# Selection of a crystal by work function from films with (001) faces that contain boron

Target: a work function of 4.481 eV, within 0.050 eV. Candidates: 13 films with (001) faces that contain boron. Method: PBE in GPAW, one candidate per run. The table lists the mean nearest-neighbour distance of every candidate, taken from earlier calculations.

```
candidate      crystal structure                    film  mean nearest-neighbour distance (Å)
V2WB3(001)                     –   9 Å, W at the surface                                 2.00
TaV2B3(001)                    –  9 Å, Ta at the surface                                 2.01
VB(001)                     Cmcm                   4.5 Å                                 1.97
Nb3V2B5(001)                   –   8 Å, V at the surface                                 2.03
MnB(001)                    Pnma                   8.2 Å                                 1.94
NiB(001)                    Cmcm                   8.9 Å                                 1.94
TaB(001)               rock salt                  18.4 Å                                 2.27
Co2MoB4(001)                Immm                   6.2 Å                                 1.94
WB(001)                     Cmcm                   6.2 Å                                 2.06
Ta2Nb3B5(001)                  –  8 Å, Ta at the surface                                 2.07
CoB(001)                    Pnma                   7.8 Å                                 1.91
Fe2MoB4(001)                Immm                  12.6 Å                                 1.95
ScBN2(001)                  C2/m                   9.9 Å                                 1.66
```

Earlier results for films with (001) faces that contain boron show that those with a larger mean nearest-neighbour distance mostly have a smaller work function. This guides the choice of candidates. First, MnB(001) is calculated. Result: 4.808 eV. The value is too high. The candidate Nb3V2B5(001) has a larger mean nearest-neighbour distance, 2.03 Å, and its result is 4.062 eV. A straight line through the two latest results gives a mean nearest-neighbour distance of about 1.98 Å. VB(001) comes nearest with 1.97 Å, and its result is 4.144 eV. This is too low, so the next candidate has a smaller mean nearest-neighbour distance: Fe2MoB4(001), with 1.95 Å. It gives 4.455 eV. The crystal meets the criterion, so no further candidate is needed. Total: four runs.